Finding the biaxial strain in the (0001) plane that gives SiGe2Sn (R3m) a chosen density

The task is to find the biaxial strain in the (0001) plane at which SiGe2Sn (R3m) has a density of 5.12 g/cm³, within 0.01 g/cm³. The calculations use PBEsol in VASP. The available settings are limited to -3, -2, -1 and 0 %.

The first run, at 0 %, gives 4.90 g/cm³. So far the value is too low. It is known that stretching a crystal usually lowers its density. This points to −1 % as the next setting. The result is 4.97 g/cm³. Joined by a straight line, the last two runs reach the target at about −3.1 %. So the next run is at −3 %, the nearest setting available. It gives 5.12 g/cm³. This lies within the tolerance. The search ends after three runs.

The runs, in the order in which they were made, are as follows.

| strain (%) | density (g/cm³) |
|---|---|
| 0 | 4.90 |
| −1 | 4.97 |
| −3 | 5.12 |